Calculations with rVV10 in VASP are carried out on 11 crystals of space group R3m that contain nitrogen, one at a time, to find one with a band gap of 1.72 eV, within 0.04 eV.

Earlier calculations provide the volume per atom for every candidate, as summarised in the following table.

| candidate | volume per atom (Å³) |
|---|---|
| ZrHfN2 | 15.343 |
| Ge2SnN4 | 11.839 |
| SiGe4SnN8 | 10.870 |
| Au2Bi2PNCl2 | 24.968 |
| Al2In2BN5 | 11.971 |
| Al2GaIn2N5 | 13.150 |
| AlGaSbN | 19.745 |
| GaInSbN | 21.349 |
| ScAl2In2N5 | 13.731 |
| HfVN2 | 13.193 |
| Ge2SiN4 | 9.965 |

For crystals of space group R3m that contain nitrogen, previous results indicate that the band gap is mostly smaller where the volume per atom is larger. The next candidate is chosen on this basis.

1. The first candidate is Au2Bi2PNCl2, whose band gap comes out as 0.00 eV.
2. The value lies below the target. The search therefore moves to Ge2SiN4, whose volume per atom of 9.965 Å³ is smaller, and obtains 1.72 eV.

With this result the search is complete after two runs. The crystal matches 1.72 eV within the tolerance.